Volume per atom of Zr2WMoN4 (Cm) against biaxial strain in the (001) plane, aiming for a target value

We want the biaxial strain in the (001) plane that brings the volume per atom of Zr2WMoN4 (Cm) to 11.01 Å³, give or take 0.01 Å³. Calculations with PET-OMAD-S, run in UPET 0.3.1, are used to find it. We can run at -1, -0.5, 0, +0.5 and +1 % and at no other settings.

We begin at 0 %, which gives 10.94 Å³. Current result too low. Physically, stretching a crystal usually gives it more volume. That points towards +1 %, which returns 11.08 Å³.

By a linear estimate the target sits at about +0.50 %, so the next run is at the nearest available setting, +0.5 %. Result: 11.01 Å³. That is near enough to 11.01 Å³. Search finished after three runs.

All runs so far, in the order they were made:

| strain (%) | volume per atom (Å³) |
|---|---|
| 0 | 10.94 |
| 1 | 11.08 |
| 0.5 | 11.01 |